### The lattice parameter b of ZrO2 (P2_1/c) as a function of share of Zr replaced by Hf, with a search for a target value

For ZrO2 (P2_1/c), I want the share of Zr replaced by Hf that puts the lattice parameter b at 5.2877 Å, within 0.0040 Å. The runs use SevenNet-0 in SevenNet. Only the settings 0, 25, 50, 75 and 100 % can be calculated here.

I start at 25 %, which gives 5.2706 Å.
The result lies below the target, but the direction is not yet clear from one run, so I try 75 %. That gives 5.2322 Å.
From a straight line through the last two points, the target should lie at about 3 %. The closest setting I can use is 0 %, and it gives 5.2898 Å.
This is within the tolerance, so I stopped after three runs.